The volume per atom of HfTa3O8 (R-3) is to be brought to 10.86 Å³ (tolerance 0.01 Å³) by varying the pressure. Each run uses PBE in CP2K 2026.2. Settings that can be run are limited to 0, 1.5, 3 and 4.5 GPa.

Run 1, at 4.5 GPa, gives 10.74 Å³. Value too low at this point. Because pressure lowers the volume per atom, the correction points toward 3 GPa. Run at 3 GPa: 10.80 Å³. From a linear estimate through the last two points, the target lies at about 1.5 GPa. The nearest setting available is 1.5 GPa, which gives 10.86 Å³. That meets the target 10.86 Å³ within tolerance. Search stopped after three runs.